To find the biaxial strain in the (010) plane at which the volume per atom of AlIn2As3 (Cc) comes to 25.642 Å³ (within 0.060 Å³), I did a series of PBEsol calculations with GPAW. Only -2, -1, 0, +1 and +2 % are available as settings for these runs.

Starting at 0 %, the calculation gave 26.169 Å³.

With the current value too high, and given that stretching a crystal usually gives it more volume, the sensible next step was -2 %. It produced 25.512 Å³.

The results at -2 % and 0 % bracket the target, so -1 % came next. That gave 25.834 Å³.

Neither of the adjacent settings -2 % and -1 % gets within the tolerance, although 25.642 Å³ lies between what they give. The best of them is -2 %, with 25.512 Å³. By linear interpolation the target would be reached at about -1.6 %, which is not one of the available settings.